# Searching crystals that contain gallium for a given formation energy

The task is to find, among 15 crystals that contain gallium, one with a formation energy of -0.6842 eV/atom, within 0.0800 eV/atom. Candidates are calculated one by one with LDA in SIESTA.

We start from known values. Earlier calculations give the following mean nearest-neighbour distance for the candidates:

<table>
<tr><th>candidate</th><th>mean nearest-neighbour distance (Å)</th></tr>
<tr><td>Al2Ga2PN3 (Cm)</td><td>1.969</td></tr>
<tr><td>NaLiGa2Te4 (I-4)</td><td>2.676</td></tr>
<tr><td>Ga2InAsP2 (Imm2)</td><td>2.394</td></tr>
<tr><td>LiGa2Pt (Heusler)</td><td>2.620</td></tr>
<tr><td>AlGa5Sb4As2 (Cm)</td><td>2.524</td></tr>
<tr><td>Na3Sc3Ga2N6 (P-6)</td><td>2.008</td></tr>
<tr><td>AlGaPbO4 (Cc)</td><td>1.851</td></tr>
<tr><td>Ga2CdO4 (spinel)</td><td>2.019</td></tr>
<tr><td>GaAu3 (Cu3Au type)</td><td>2.858</td></tr>
<tr><td>YSc2Ga2N5 (R3m)</td><td>2.193</td></tr>
<tr><td>Ga2Ge3Te6 (R3m)</td><td>2.795</td></tr>
<tr><td>Al3GaIn4N8 (Pm)</td><td>1.959</td></tr>
<tr><td>Ga2PN (Ima2)</td><td>2.064</td></tr>
<tr><td>GaAuTeSe (P-3m1)</td><td>2.527</td></tr>
<tr><td>Sc2GaInS6 (P-6m2)</td><td>2.473</td></tr>
</table>

Earlier data on crystals that contain gallium help here. Those with a larger mean nearest-neighbour distance tend to have a higher formation energy. So the mean nearest-neighbour distance points to the next candidate.

1. The first candidate is Na3Sc3Ga2N6. Its formation energy comes out at -1.0017 eV/atom.
2. Since the result is too low, the next candidate has a larger mean nearest-neighbour distance. This is YSc2Ga2N5, with 2.193 Å. Its result: -1.6582 eV/atom.
3. The result for YSc2Ga2N5 moved away from the target. This goes against the rule of thumb. So the mean nearest-neighbour distance is not all that counts. The search goes on. Since the result is too low, the next candidate has a larger mean nearest-neighbour distance. This is NaLiGa2Te4, with 2.676 Å. Its result: -0.5480 eV/atom.
4. The last two results define a straight line. It meets the target near a mean nearest-neighbour distance of 2.617 Å. Closest left: LiGa2Pt, at 2.620 Å, giving -0.6507 eV/atom.

The result is within the tolerance. The search ends with this crystal.